At what pressure does Al2AsP (R3m) reach a density of 3.24 g/cm³, within 0.01 g/cm³? I worked it out with revPBE+D3(BJ) calculations in CP2K. Keep in mind that I can only compute at 0, 1.5, 3 and 6 GPa.

First I tried 0 GPa. That gives 3.18 g/cm³. So far the value is too low. We know that pressure raises the density, so the next setting I tried was 3 GPa. It gave 3.28 g/cm³. The straight line through the last two results hits the target around 1.8 GPa. The closest setting is 1.5 GPa, and that gives 3.23 g/cm³. That is within the tolerance, so I stopped there.